Among 13 crystals of three elements, we look for a Debye temperature of 569.4 K within 20.0 K, computing each candidate with PBE in the unnamed plane-wave code.

The table below lists the mean nearest-neighbour distance of each candidate from earlier calculations.

```
candidate  structure  mean nearest-neighbour distance (Å)
Sc4CN3         Pm-3m                               2.2765
CdHg2Se3        P3m1                               2.6984
Nb6BiSb         Pm-3                               2.7215
Ga2HgSe4         I-4                               2.4924
AlInO3           R3m                               1.9567
Al3As2P         P3m1                               2.4304
LiAuTe          Fddd                               2.6960
Ti2N2O        Cmc2_1                               1.8567
ScInO3           R32                               2.1146
Na3LiO2         Ibam                               2.1646
Hf3Ge3N8        R-3m                               1.9952
Sr3GaN3       P6_3/m                               2.1960
Ge4SeS7          R3m                               2.4468
```

Among crystals of three elements, a larger mean nearest-neighbour distance has mostly gone together with a lower Debye temperature in earlier results, and the search makes use of this.

We begin with Hf3Ge3N8 and find 521.9 K. This is too low, so we take a crystal with a smaller mean nearest-neighbour distance next: AlInO3, whose mean nearest-neighbour distance is 1.9567 Å. It gives 580.3 K. This crystal is the one the search looks for, and the search ends after two runs.